### Tuning the band gap of SiC (P6_3mc) by varying the biaxial strain in the (0001) plane

Here it is shown how the biaxial strain in the (0001) plane can be found at which the band gap of SiC (P6_3mc) equals 2.603 eV to within 0.009 eV. Each run is a calculation with HSE06@PBE in GPAW 26.7.0. The crystal structures used here had been relaxed beforehand with a different method, PBEsol. It should be kept in mind that runs are possible at 0, +1, +2 and +3 % and at no other settings.

The search is started at 0 %, where 2.710 eV is obtained. The first run was made at an end of the range, and the value obtained was too high. Only the settings on one side therefore remain, so +2 % is tried next. It gives 2.599 eV. The result is close enough to the target, 2.603 eV, and no further runs are needed. In total, two runs were made. If the runs are interpolated, exactly 2.603 eV would be reached at about +1.93 %.